**Pressure as a control of the lattice parameter a in GaCuCl4 (Cmmm)**

Using rev-vdW-DF2 in CP2K 2026.2, we search for the pressure at which GaCuCl4 (Cmmm) has a lattice parameter a of 7.922 Å, to within 0.010 Å. Calculations are available only at 0, 2, 4, 6 and 8 GPa.

A first run at 6 GPa returns 7.795 Å.

It is known that pressure usually shortens the lattice parameters. As the result was too low, the search moved to 4 GPa and obtained 7.851 Å.

Drawing a straight line through the last two results gives about 1.5 GPa for the target. At 2 GPa, the nearest setting available, the result is 7.916 Å.

The result meets the target of 7.922 Å within the tolerance, ending the search after three runs.